This report covers a search among 15 crystals of space group P4mm for a formation energy of -2.01 eV/atom within 0.10 eV/atom. Each candidate is calculated separately with PBEsol in VASP.

Table of mean nearest-neighbour distances for all candidates, taken from earlier calculations:

```
candidate   mean nearest-neighbour distance (Å)
CaZrPd6B                                 2.4683
CsY2AsC                                  2.7075
BaSn2AsP                                 2.7736
CuRuMo2                                  2.6144
CaTi2SnO6                                1.9602
Co8Sb3As                                 2.4455
ScTiN2                                   2.1201
W3MoSi5Ge3                               2.6084
Mn3GaCo3Si                               2.3929
WMoSi3Ge                                 2.5942
PdPtRuSi3                                2.5738
ZrTi2Pb3O9                               2.0439
Al3CuPtIr                                2.5905
In4Au3Sn                                 2.9928
WMoSi2Ge2                                2.6212
```

Guiding rule, from earlier results for crystals of space group P4mm: the mean nearest-neighbour distance and the formation energy mostly rise together, so a larger mean nearest-neighbour distance points to a higher formation energy.

The first candidate is BaSn2AsP. Its formation energy comes out as -0.28 eV/atom. Too high. Moving to a smaller mean nearest-neighbour distance, ScTiN2 (2.1201 Å) is calculated and yields -2.00 eV/atom. The value agrees with -2.01 eV/atom within tolerance, which identifies this crystal as the one being searched for.